# Tuning the lattice parameter c of GeCl3 (R-3) by pressure

The question here concerns GeCl3 (R-3): for what pressure is its lattice parameter c equal to 20.39 Å, within 0.10 Å? I address it with HSE06+D3, as implemented in VASP. Calculations are available only at the following settings: 0, 1, 2, 3 and 4 GPa.

The run at 0 GPa, with which I began, gives 21.78 Å. The search has so far produced a value that is too high. As pressure usually shortens the lattice parameters, the setting to try next is 2 GPa. Its result is 20.41 Å. That is close enough to 20.39 Å, and the search is complete.